Target band gap within crystals that contain titanium

Task: among 10 crystals that contain titanium, find one with a band gap of 2.79 eV to within 0.10 eV. Candidates are calculated one after another with rSCAN in Quantum ESPRESSO 7.5. The crystal structures were relaxed beforehand with PBEsol. The candidates with their known mean atomic mass:

```
candidate          mean atomic mass (u)
Ti2TaVSi4 (Pmmm)                  55.00
TiSi2 (fluorite)                  34.68
SrCaTi2O6 (I-42m)                 31.94
Na2TiMoO6 (R3)                    28.58
TiMo2 (Fmmm)                      79.92
CaTiO3 (I4/mcm)                   27.19
KLaTi2O6 (Amm2)                   36.97
Ti2HgN2 (P4mm)                    64.87
Ti3MnS6 (R-3)                     39.09
TiO2 (Pbca)                       26.62
```

For crystals that contain titanium, past results show mean atomic mass and band gap mostly moving in opposite directions: a higher mean atomic mass, a smaller band gap. That steers the search.

We started with TiSi2. Its band gap comes out at 0.00 eV. Too low, so we chose TiO2, with a lower mean atomic mass of 26.62 u. It gives 2.84 eV. So this crystal is the one the search was after. Done after two runs.